# A crystal with the wanted minimum direct gap among crystals that contain zinc

Task: among 10 crystals that contain zinc, locate one whose minimum direct gap lies within 0.090 eV of 5.670 eV. Each candidate gets its own HSE06 calculation in VASP. The structures come from an earlier relaxation with r2SCAN, a different method from the one used here.

Known beforehand for all candidates, the mean atomic mass is:

```
candidate	structure	mean atomic mass (u)
ZnAg2SnS4	Ama2	66.0
ZnP2	Pna2_1	42.4
ZnAlNO	Pmc2_1	30.6
Zn4TeSe3	P3m1	78.3
Zn5CdO6	P3m1	44.6
Mg2Zn2CdTe5	I-4m2	93.0
Zn5TeS4	I-4m2	58.3
ZnS	P3m1	48.7
Mg5ZnO6	Cmmm	23.6
ZnPbSe2	Pmn2_1	107.6
```

Among crystals that contain zinc, a higher mean atomic mass mostly goes with a smaller minimum direct gap, according to earlier results. The search uses this to pick candidates. We start with ZnAg2SnS4 and get 1.154 eV. Too low. We pick Mg5ZnO6 with a lower mean atomic mass of 23.6 u and obtain 5.721 eV. The result meets the target of 5.670 eV, so this crystal is the answer.